The aim here is to find the pressure at which Ge2TeSe (R-3m) has a band gap of 1.033 eV, give or take 0.005 eV. Each run uses B3LYP in VASP. The geometries come from an earlier relaxation with PBE. The available settings are limited to 0, 0.5, 1 and 1.5 GPa.

The search opens with a run at 0 GPa. The result is 1.126 eV.

Run one used an extreme setting, and its value was too high. That leaves settings on one side only, and 0.5 GPa comes next, giving 1.096 eV.

Using a straight line through the two latest runs, the estimate is about 1.55 GPa. The nearest setting available is 1.5 GPa. Result: 1.033 eV.

This result is within tolerance, and the search is done.